**Tuning the mean nearest-neighbour distance of AuSn (NiAs type) by biaxial strain in the (11-20) plane**

At which biaxial strain in the (11-20) plane does the mean nearest-neighbour distance of AuSn (NiAs type) reach 2.736 Å, within 0.004 Å? Calculations with PBEsol in the unnamed plane-wave code answer this. Values are available at -4.5, -3, -1.5 and 0 %. Other settings have no entries.

First run: at -1.5 %, 2.786 Å.
The last value was too high. It is known that stretching a crystal usually moves its atoms apart. The next run therefore uses -3 %, and the result is 2.761 Å.
A linear estimate from the last two runs gives about -4.5 %. We run at the nearest setting, -4.5 %, and get 2.736 Å.
That is within the tolerance. In total the search took three runs.